We have 12 crystals of space group P2/c. We want one whose mean nearest-neighbour distance is 1.6340 Å, give or take 0.0400 Å. Candidates are calculated one by one with rev-vdW-DF2 in VASP 6.6.1. We start from the mean atomic mass, which is known for all candidates:

```
candidate  mean atomic mass (u)
PdBrCl                     73.9
Hg2TeO4                    84.7
PtSnSe4                   104.9
ZrI4                      119.8
Hg2SO4                     71.0
VClO                       34.1
Cd2SO4                     45.8
ZrHfSe4                    97.6
ZrBr4                      82.2
Mg2SO4                     20.7
ZrCl4                      46.6
HfCl4                      64.1
```

Earlier work on crystals of space group P2/c helps here. In those crystals, the mean nearest-neighbour distance mostly rises as the mean atomic mass rises. So we pick candidates accordingly.

First up is HfCl4, with a result of 2.3772 Å. This is above the target. Next comes Mg2SO4, whose mean atomic mass is lower: 20.7 u. It gives 1.6587 Å. With 1.6587 Å, Mg2SO4 is on target. We needed two runs.